Using r2SCAN in VASP, I searched for the pressure at which Al2Cu9Ru (P-3m1) has a lattice parameter c of 9.932 Å, to within 0.009 Å. The available runs cover 0, 2.5, 5, 7.5 and 10 GPa and nothing in between.

The run at 0 GPa comes out at 10.020 Å. At this point the value was too high, and it is known that pressure usually shortens the lattice parameters. Following that, I tried 2.5 GPa, which gave 9.972 Å. A straight line through the last two runs reaches the target at about 4.6 GPa. The nearest setting available is 5 GPa, which gives 9.927 Å. That is within the tolerance, so I ended the search here after three runs.